Among 14 crystals of space group P3m1 that contain rhodium, we seek one with a mean nearest-neighbour distance of 2.5994 Å to within 0.0070 Å, calculating the mean nearest-neighbour distance with MACE-MPA-0 in MACE for one candidate at a time. The candidates and their known values of the mean atomic mass are given in the following table.

```
candidate  mean atomic mass (u)
AlCuRh                     64.5
CuRh                       83.2
CoRh                       80.9
Co8RhIr                    76.7
PtRhRu2                   125.0
PtRhMo2                   122.5
AlRhIr                    107.4
Co2PtRh                   104.0
AlRh                       64.9
RhRu                      102.0
Co2NiRh                    69.9
AlCoRh                     62.9
NiRhRu2                    90.9
FeNi2Rh                    69.0
```

Previous results for crystals of space group P3m1 that contain rhodium reveal a positive correlation: those with a higher mean atomic mass mostly exhibit a larger mean nearest-neighbour distance. This informs the order of evaluation.

We begin with RhRu, for which the mean nearest-neighbour distance is 2.6520 Å. With the value too high, a lower mean atomic mass is sought, and CuRh (83.2 u) is selected. It returns 2.5996 Å. This crystal therefore meets the criterion of 2.5994 Å, and the search concludes after two runs.